The target is a density of 3.032 g/cm³ (within 0.006 g/cm³) for SiC (wurtzite). Calculations with WC in SIESTA locate the required biaxial strain in the (11-20) plane. The accessible settings are limited to 0, +0.8, +1.6 and +2.4 %.

We start at 0 % and obtain 3.163 g/cm³. The value so far is too high. Since stretching a crystal usually lowers its density, the next run uses +1.6 % and gives 3.079 g/cm³. From a straight line through the two latest results, the target lies near +2.50 %. We use +2.4 %, the closest setting, and obtain 3.036 g/cm³. This value is within the tolerance, and the search stops here after three runs.